For AlInO3 (R32), the biaxial strain in the (10-10) plane giving a band gap of 2.454 eV, to within 0.004 eV, was sought through a series of calculations with PBE in GPAW. The available settings were limited to -3.6, -2.4, -1.2 and 0 %, and no runs were made at other values.

At 0 %, the starting point, the result was 2.367 eV. The value from the first run was too low, and that run had already used a setting at the limit of the range. This left settings on one side only. The run with −2.4 % gave 2.446 eV. The direction was right but the step too short, and a run further on, at −3.6 %, followed, giving 2.456 eV. The target of 2.454 eV was thereby met within the tolerance, and the search ended after three runs.